We looked for a crystal among 13 films with (10-10) faces whose surface energy is 1.667 J/m², within 0.100 J/m², calculating one candidate at a time using PBE in VASP. Below, each candidate is listed with its mean nearest-neighbour distance as found in earlier calculations.

\begin{tabular}{lrrr}
\hline
candidate & crystal structure & film & mean nearest-neighbour distance (Å) \\
\hline
VP(10-10) & NiAs type & 10.9 Å & 2.354 \\
InSb(10-10) & wurtzite & 16.2 Å & 2.850 \\
TiVC2(10-10) & R-3m & 3.5 Å & 1.983 \\
Ni(10-10) & hcp & 8.6 Å & 2.435 \\
ZnTe(10-10) & wurtzite & 11.3 Å & 2.624 \\
Al3Ga3Sb3As2P(10-10) & P31m & 18.8 Å & 2.496 \\
Ti2CN(10-10) & R-3m & 4.4 Å & 1.968 \\
CdSn2Te3(10-10) & P-3m1 & 11.6 Å & 2.979 \\
TaAl(10-10) & R-3m & 6.7 Å & 2.775 \\
InP(10-10) & NiAs type & 13.4 Å & 2.759 \\
FeGe(10-10) & P6/mmm & 5.7 Å & 2.421 \\
Hf3CN2(10-10) & P-3m1 & 11.2 Å & 2.172 \\
LiZnSb(10-10) & P6\_3mc & 3.9 Å & 2.598 \\
\hline
\end{tabular}

For films with (10-10) faces, previous calculations suggest a simple rule: where the mean nearest-neighbour distance is larger, the surface energy is mostly lower. The next candidate is picked accordingly.

A first calculation for ZnTe(10-10) yields a surface energy of 0.211 J/m².

That is too low, so a crystal with a smaller mean nearest-neighbour distance comes next: Hf3CN2(10-10), with a mean nearest-neighbour distance of 2.172 Å. It gives 2.647 J/m².

The last two results, joined by a straight line, suggest a mean nearest-neighbour distance of about 2.354 Å. The nearest candidate still available is VP(10-10) at 2.354 Å. It gives 1.617 J/m².

That settles it. This crystal is the one looked for, after three runs in total.